Reaching a target volume per atom for NiP2 (C2/c) by adjusting the biaxial strain in the (100) plane

Which biaxial strain in the (100) plane gives NiP2 (C2/c) a volume per atom of 13.639 Å³? We accept any result within 0.020 Å³. To find out, we run LDA calculations in CP2K 2026.2. Only the following settings can be chosen for a run: -1.6, -0.8, 0, +0.8 and +1.6 %.

First we try 0 %. We obtain 13.847 Å³. The current value is too high. Here the physics helps, since stretching a crystal usually gives it more volume. The next setting is therefore -1.6 %. It gives 13.643 Å³. We have hit the target within the tolerance. The search is over.